The aim of this numerical experiment is to find the share of Ta replaced by Sb at which the lattice parameter c of NaTaO3 (Pnma) reaches 5.493 Å, within 0.003 Å, using PBE calculations in VASP. The setup permits computations at 0, 25, 50, 75 and 100 %, and no further settings are included in the series.

The search opens with a run at 100 %, which gives 5.476 Å.

With the first run placed at the outermost setting and its result below the target, every remaining candidate lies on one side. The next step is 75 %, and it gives 5.485 Å.

The linear estimate from the last two runs places the target at roughly 53 %, so the next run is made at 50 %, the nearest setting available. It gives 5.499 Å.

The search ends without a setting that satisfies the tolerance. Settings 50 % and 75 % are neighbours and their results enclose the target of 5.493 Å, yet both miss it by more than allowed. Interpolating linearly between them places the target near 61 %, while the closest actual result, 5.499 Å, belongs to 50 %.